Among 14 copper-doped crystals, you look for a substitution energy of 1.71 eV, with a tolerance of 0.10 eV. The calculations run one by one in the unnamed code with PBE. Earlier calculations give the distance to the site's neighbours for every candidate. We collect these values in the following table.

| candidate | crystal structure | defect | mean distance to neighbours (Å) |
|---|---|---|---|
| MgZn3Hg2S6 | Cm | Cu-doped, cell of 24 atoms | 2.3059 |
| Co3Mo | P6_3/mmc | Cu-doped, cell of 24 atoms | 2.5573 |
| HgS | wurtzite | Cu-doped, cell of 36 atoms | 2.3236 |
| MgZn5O6 | Cm | Cu-doped, cell of 36 atoms | 2.0123 |
| Co2Ni2Si7Ge | Fmm2 | Cu-doped, cell of 24 atoms | 2.4494 |
| Mg2ZnAg | Heusler | Cu-doped, cell of 32 atoms | 2.8084 |
| Li2ZrTeO6 | R3 | Cu-doped, cell of 40 atoms | 1.9810 |
| AlNi | R-3m | Cu-doped, +1.6% biaxial strain in the (0001) plane, cell of 32 atoms | 2.6599 |
| Rb2MnS2 | Ibam | Cu-doped, cell of 30 atoms | 2.4124 |
| Au | fcc | Cu-doped, cell of 27 atoms | 2.8860 |
| AlAg6Sn | Pmm2 | Cu-doped, cell of 32 atoms | 2.8943 |
| Zn2CdSb2P4 | P-42m | Cu-doped, cell of 36 atoms | 2.5523 |
| MgHfSi2O7 | C2 | Cu-doped, cell of 44 atoms | 2.2957 |
| LiAl | Fd-3m | Cu-doped, cell of 32 atoms | 2.6867 |

Earlier results for copper-doped crystals show that a larger distance to the site's neighbours mostly goes with a lower substitution energy. We use this to choose the next candidate. The first candidate is Cu-doped Co3Mo, and its substitution energy comes out as 0.71 eV. The result lies below the target. You move to a smaller distance to the site's neighbours and pick Cu-doped Rb2MnS2 (2.4124 Å), which yields 0.78 eV. The value is too low. Next is Cu-doped MgZn3Hg2S6, whose distance to the site's neighbours of 2.3059 Å is smaller, and the result is 1.69 eV. The value is close enough to 1.71 eV, so this crystal is the answer.